At which strain along [1-100] under uniaxial stress does the density of states near the Fermi level of Cr2GaC (P6_3/mmc) reach 0.801 states/eV per atom, within 0.005 states/eV per atom? Calculations with PBEsol in GPAW answer this. We can run at -3, -1.5, 0, +1.5 and +3 %. No other settings are possible.

At +1.5 %, the first run yields 0.861 states/eV per atom. The value is too high. With one point the direction is unclear. At -1.5 %, the second run gives 0.800 states/eV per atom. This result meets the target. The search stops after two runs.